Target: volume per atom of CdZnS2 (P3m1) equal to 21.1 Å³ (tolerance 0.1 Å³). Varied: biaxial strain in the (0001) plane. Method: r2SCAN, the unnamed code. No runs are provided outside the set -4.5, -3, -1.5 and 0 %.

Starting value: 22.4 Å³ at 0 %. The current value is too high. Since stretching a crystal usually gives it more volume, the next setting is −1.5 %, which gives 22.0 Å³. From the last two points, a straight line predicts the target at about −4.9 %. Running at −4.5 %, the nearest available value, gives 21.1 Å³. This is within the tolerance, and the search ends.